## Screening of crystals of three elements for volume per atom

Among 9 crystals of three elements, a crystal is sought whose volume per atom equals 18.51 Å³, within 0.40 Å³. Each candidate is calculated in turn with MACE-MPA-0+D3(BJ) in MACE 0.3.16.

Known values of the mean atomic mass for all candidates appear in the table below.

\begin{tabular}{lrr}
\hline
candidate & structure & mean atomic mass (u) \\
\hline
Ge4SeS7 & P3m1 & 49.49 \\
LaYO3 & C2/m & 55.16 \\
MgZnO2 & R-3m & 30.42 \\
Zn3SeS2 & C222 & 56.54 \\
HfTiO4 & Pc & 48.39 \\
Al4GaP5 & R3m & 33.25 \\
CdAl2O4 & spinel & 32.91 \\
HgCdTe2 & Cm & 142.05 \\
WTeS & Pm & 114.50 \\
\hline
\end{tabular}

Among crystals of three elements, a higher mean atomic mass has mostly gone with a larger volume per atom in earlier results. The choice of candidate follows this.

For the first candidate, LaYO3, the volume per atom comes out as 14.95 Å³.

The value is below the target. Moving to a higher mean atomic mass, the search turns to WTeS (114.50 u), which gives 20.64 Å³.

A lower mean atomic mass is needed after this high result, and Zn3SeS2, at 56.54 u, is calculated next, giving 18.66 Å³.

In total three runs were needed to find the crystal that was looked for.